## Finding the biaxial strain in the (111) plane that gives RbCl (CsCl type) a target maximum zone-centre phonon frequency without LO shift

The maximum zone-centre phonon frequency without LO shift of RbCl (CsCl type) depends on the biaxial strain in the (111) plane, and PBE runs in VASP 6.6.1 are used to find where it reaches 99.63 cm⁻¹, within 0.80 cm⁻¹. Calculations can be performed at 0, +1, +2 and +3 % only.

A first calculation at 0 % gives 84.08 cm⁻¹. With the first run at an end of the range and its value too low, only one direction is left to explore. The workflow continues with +2 %: 95.12 cm⁻¹. From the last two runs, a linear estimate places the target at about +2.8 %. At +3 %, the nearest setting available, the result is 99.98 cm⁻¹. The result matches the target 99.63 cm⁻¹ within the tolerance, so no further runs are needed.